At which strain along [1-100] under uniaxial stress does HfSeS (P3m1) have a transverse strain of 0.29 %? Tolerance 0.03 %. Runs use PBE+D3(BJ) in VASP. The available settings are -1.5, -0.75, +0.75 and +1.5 %. Nothing in between can be run.

Started at -0.75 %. Result: 0.13 %.

So far the value is too low. We know that a crystal that is stretched in one direction usually shrinks across it. That points to -1.5 %, which gives 0.27 %. This meets the target of 0.29 %. Done after two runs.